**Determination of the biaxial strain in the (001) plane at which Sr2HfSnO6 (C2/m) attains a specified volume per atom**

The task is to find the biaxial strain in the (001) plane at which Sr2HfSnO6 (C2/m) has a volume per atom of 13.93 Å³, to within 0.04 Å³. The answer is sought through PBE calculations in SIESTA. The settings open to calculation are restricted to -1, 0, +1 and +2 %.

The search begins at 0 %, which gives 14.00 Å³. The search has so far produced a value that is too high. Because stretching a crystal usually gives it more volume, it proceeds to -1 %, where the result is 13.82 Å³. No available setting meets the target. Settings -1 % and 0 % are adjacent and bracket 13.93 Å³, yet both miss it by more than the tolerance. The nearer result, 14.00 Å³, comes from 0 %, and a straight line between the two results crosses the target at roughly -0.4 %.